Which of the 9 crystals that contain gallium has a density of states near the Fermi level of 0.200 states/eV per atom, within 0.020 states/eV per atom, is found by calculating candidates in turn with LDA in PySCF. Before these calculations, the structures were relaxed with PBE. For each candidate, the mean atomic mass is already available:

| candidate | structure | mean atomic mass (u) |
|---|---|---|
| MnGa | P4/mmm | 62 |
| AlGaSbN | Pmm2 | 58 |
| LaSmCrGa6 | F-43m | 84 |
| AlGaAsN | Pmm2 | 46 |
| Ga2PN | P3m1 | 46 |
| AlGaAsN | Pmc2_1 | 46 |
| GaBBi2 | P3m1 | 125 |
| Ga2In2SbN3 | Amm2 | 67 |
| LaLuCrGa6 | F-43m | 87 |

In earlier results for crystals that contain gallium, the mean atomic mass and the density of states near the Fermi level mostly rise together: a higher mean atomic mass, a higher density of states near the Fermi level. This trend guides the search among the candidates.

For LaLuCrGa6, the first candidate, the calculated density of states near the Fermi level is 0.462 states/eV per atom.

Since the value exceeds the target, we move to a lower mean atomic mass and take Ga2In2SbN3, whose mean atomic mass is 67 u. The result is 0.191 states/eV per atom.

This crystal meets the target 0.200 states/eV per atom within the tolerance, so it is the one sought. The search ends after two runs.